At which biaxial strain in the (100) plane does the in-plane stress of SnO2 (rutile) reach -3.44 GPa, within 0.80 GPa? I answer this with AM05 calculations in VASP. Runs are available at -3, -1.5, +1.5 and +3 % and at no other settings.

My first run is at +3 %. It gives 7.60 GPa. So far the result is too high. Because more stretching needs more tensile stress, the next run used -1.5 %. It gives -4.00 GPa. It matches the target of -3.44 GPa within the tolerance. Search complete.